**The share of Al replaced by Sc that gives Al2GaBN4 (Aem2) a chosen lattice parameter a**

The question here is at which share of Al replaced by Sc the lattice parameter a of Al2GaBN4 (Aem2) reaches 6.223 Å, within 0.030 Å. It is answered with PBE calculations in VASP 6.6.1. For this question the available runs cover 0, 25, 50 and 75 % only.

The opening run is made at 50 % and comes out at 6.462 Å. Since the result is too high and one run cannot indicate the direction, 75 % is tried next, with the result 6.542 Å.

Since the step led away from the target, the next setting, 25 %, lies on the opposite side. It gives 6.215 Å. The value is close enough to the target of 6.223 Å, which ends the search after three runs.